**A search over the pressure for a desired lattice parameter a in HfO2 (P2_1/c)**

Calculations with WC in SIESTA are used to find the pressure at which the lattice parameter a of HfO2 (P2_1/c) matches 5.0492 Å, with a tolerance of 0.0060 Å. Runs were possible at 0, 3, 6 and 9 GPa only, and the discussion below is confined to these settings.

A first run is made at 6 GPa, yielding 5.0105 Å.

At 3 GPa, the calculation gives 5.0516 Å. This setting was selected because the preceding value was too low and because pressure usually shortens the lattice parameters.

With 5.0516 Å at 3 GPa, the target of 5.0492 Å is met, and the search ends after two runs.

Between the runs, interpolation gives about 3.18 GPa as the setting at which the value would be exactly 5.0492 Å.